For HfTiNb2Si4 (Pm), the question is which biaxial strain in the (100) plane gives a mean nearest-neighbour distance of 2.5015 Å within 0.0020 Å. It is answered with r2SCAN calculations, run in VASP. The choice is limited to -1.5, -0.75, 0, +0.75 and +1.5 %, since these are the only settings at which runs can be made.

At 0 %, the first run yields 2.5076 Å.
It is known that stretching a crystal usually moves its atoms apart. As the value obtained so far is too high, the search moves to -1.5 %, and the result there is 2.4885 Å.
The last two results, joined by a straight line, reach the target at about -0.48 %. A run at -0.75 %, the nearest setting, gives 2.5009 Å.
Since this falls within the tolerance, the search is complete after three runs.

All runs from the preceding steps appear in the table below, kept in the order in which they were made.

| strain (%) | mean nearest-neighbour distance (Å) |
|---|---|
| 0 | 2.5076 |
| -1.5 | 2.4885 |
| -0.75 | 2.5009 |